## Looking for the right formation energy among crystals of space group R-3m

Out of 11 crystals of space group R-3m, which one has a formation energy of -0.337 eV/atom, within 0.030 eV/atom? We calculate formation energy one candidate at a time with LDA in SIESTA. Here is the mean nearest-neighbour distance of each candidate, from earlier calculations:

```
candidate  mean nearest-neighbour distance (Å)
HfTa                                      2.99
Pd3Pb2S2                                  2.50
Ge2SeS                                    2.71
PtTe                                      2.62
BaSi2                                     2.69
Hf3TiN4                                   2.19
AlPbTe                                    2.70
LiSn2As2                                  2.71
FePd                                      2.61
V3Bi2                                     2.66
AlTe                                      2.60
```

For crystals of space group R-3m, a larger mean nearest-neighbour distance has mostly gone with a higher formation energy in earlier results, so that's a useful guide here.

1. Our first calculation is for Pd3Pb2S2, and it gives -0.509 eV/atom.
2. Too low. Next is AlTe, whose mean nearest-neighbour distance is larger at 2.60 Å, and it gives -0.336 eV/atom.

That matches the target of -0.337 eV/atom within the tolerance, so this crystal is the one we wanted.